## The lattice parameter a of MgTi2O5 (Cmcm) as a function of share of Ti replaced by Zr

At which share of Ti replaced by Zr does the lattice parameter a of MgTi2O5 (Cmcm) reach 3.9148 Å, within 0.0100 Å? We answered this with calculations using PBEsol in the unnamed plane-wave code. Calculations are available only at 0, 25, 50, 75 and 100 %, so the answer is limited to these settings.

At 0 %, the starting point, the result is 3.7242 Å. With the first run at an extreme setting giving too low a value, there was only one way to go, and 50 % was run next, giving 3.8635 Å. A straight line through the last two runs reaches the target at about 68 %. The nearest available setting is 75 %, which gives 3.9163 Å. The target, 3.9148 Å, is thus reached within the tolerance after three runs, and the search ends.